### Locating the biaxial strain in the (001) plane that yields a desired density for Hf3Nb2O10 (I4/mmm)

For Hf3Nb2O10 (I4/mmm), we vary the biaxial strain in the (001) plane until the density matches 9.598 g/cm³ to within 0.030 g/cm³, calculated with PBEsol in VASP. Only the settings -2.4, -1.2, 0, +1.2 and +2.4 % are admissible for the calculations.

The first run, at 0 %, gives 9.413 g/cm³. The value obtained so far is too low. It is known that stretching a crystal usually lowers its density, so the search moves to -1.2 % and obtains 9.582 g/cm³. This lies within the tolerance, and the search ends after two runs.